TlBiS2 (R-3m): setting the density by pressure

Calculations in UPET 0.3.1 with PET-OMAD-S are used here. They should find the pressure at which TlBiS2 (R-3m) reaches a density of 7.936 g/cm³, within 0.020 g/cm³. The choice of settings is fixed. Calculations can be done at 0, 0.5, 1, 1.5 and 2 GPa, and at no other values.

At 0 GPa, the first run gives 7.609 g/cm³. Here the result is too low. It is known that pressure raises the density. Following this, we try 1 GPa. It yields 7.779 g/cm³. A straight line through the last two runs reaches the target near 1.92 GPa. The closest available setting is 2 GPa. It gives 7.937 g/cm³. Close enough. The target of 7.936 g/cm³ is reached, and the search ends after three runs.